Finding the pressure that gives SiO2 (P3_221) the right isotopically pure lattice thermal conductivity at 300 K

This search looks for the pressure that brings the isotopically pure lattice thermal conductivity at 300 K of SiO2 (P3_221) to 12.38 W/(m K), to within 0.40 W/(m K), using PBEsol in VASP 6.6.1. Because runs can only be performed at 0, 4, 8 and 12 GPa, the question comes down to choosing among these settings.

The first run, at 0 GPa, gives 5.23 W/(m K).

Since the opening run was already at an extreme setting and fell short, the search could only move in one direction from there. It turned next to 8 GPa, which yields 12.43 W/(m K).

This is within the tolerance of the target value, so no further runs are needed.

Between the runs, the value would hit exactly 12.38 W/(m K) at about 7.94 GPa.